Matching a desired shear modulus within a set of crystals that contain oxygen

Which of 9 crystals that contain oxygen has a shear modulus of 90 GPa, within 2 GPa? To find out, we calculate the shear modulus of one candidate after another with MACE-MPA-0 in MACE. The following table lists the formation energy of each candidate, taken from earlier calculations.

```
candidate,structure,formation energy (eV/atom)
LiLaSn2O6,P4/mmm,-2.189
HfSiN2O,Cc,-1.894
Sc2TeSeO,P1,-2.000
NaLiSc2Hf4O12,Pm,-3.410
GeCO4,Cc,-1.340
BaLa2ZrO6,P2_1/c,-3.296
Ca4SbPO,I4mm,-1.692
CdSiGeSnO7,P1,-2.025
Ba2LaNbO6,C2/m,-3.134
```

In earlier results for crystals that contain oxygen, crystals with a higher formation energy were mostly found to have a lower shear modulus. This is taken into account when selecting the next candidate.

1. We start with BaLa2ZrO6, which gives 39 GPa.
2. That is below the target, so we choose NaLiSc2Hf4O12, whose formation energy of -3.410 eV/atom is lower. It gives 90 GPa.

This is the crystal that was looked for, so the search ends here.